**Volume per atom of AlGa2P3 (P3m1) as a function of strain along [1-100] under uniaxial stress**

This search determines the strain along [1-100] under uniaxial stress that gives AlGa2P3 (P3m1) a volume per atom of 20.08 Å³ within 0.03 Å³. Each run is a PBEsol calculation in VASP 6.6.1. No runs can be made at settings other than -2.4, -1.2, 0, +1.2 and +2.4 %.

Starting at +2.4 %, the result is 20.47 Å³. The value so far is too high. Since stretching a crystal usually gives it more volume, the next setting is 0 %, which gives 20.22 Å³.

The linear estimate from the last two runs is about -1.3 %. The closest setting that can be run is -1.2 %, and it gives 20.09 Å³. This meets the target within the tolerance. The search ends after three runs.